Here's the question: at which biaxial strain in the (001) plane does the volume per atom of LiAu3 (I4/mmm) reach 17.089 Å³, to within 0.010 Å³? We answer it with PBE calculations in VASP 6.6.1. The runs available to us cover 0, +0.75, +1.5 and +2.25 %, and nothing in between.

First we try +0.75 %, which gives 16.938 Å³. So far the result is too low. We know that stretching a crystal usually gives it more volume. That points us to +2.25 %, which comes out at 17.086 Å³. Close enough to 17.089 Å³, and the search ends after two runs.